Selecting from crystals of space group P3m1 that contain nitrogen by band gap

This search covers 13 crystals of space group P3m1 that contain nitrogen. We seek a band gap of 1.1 eV within 0.1 eV. Each candidate is calculated in turn with LDA in CP2K 2026.2. Before these calculations, all structures had been relaxed with PBE. We already know the mean atomic mass of all candidates. The table shows it.

```
candidate  mean atomic mass (u)
Al3InB2N6                    25
CrMoN2                       44
Y3GaN4                       49
Ga2PN                        46
B3Sb2N                       48
Al7GaN8                      23
MgSiN2                       20
YAlN2                        36
B3P2N                        18
Mn2NCl                       40
ScAl2BN4                     21
B3As2N                       33
ScAl2InN4                    34
```

This trend holds for crystals of space group P3m1 that contain nitrogen in earlier results: a higher mean atomic mass mostly means a smaller band gap. It guides the next choice.

The first candidate is Al7GaN8. Its band gap comes out at 3.4 eV. Since the value is too high, we try B3Sb2N. Its mean atomic mass of 48 u is higher. The result is 0.0 eV. By a straight line through the last two points, the target lies near a mean atomic mass of 40 u. We take Mn2NCl, with 40 u, and obtain 0.0 eV. Since the value is too low, we try Al3InB2N6. Its mean atomic mass of 25 u is lower. The result is 1.1 eV. This crystal matches the target of 1.1 eV. No further candidates are needed.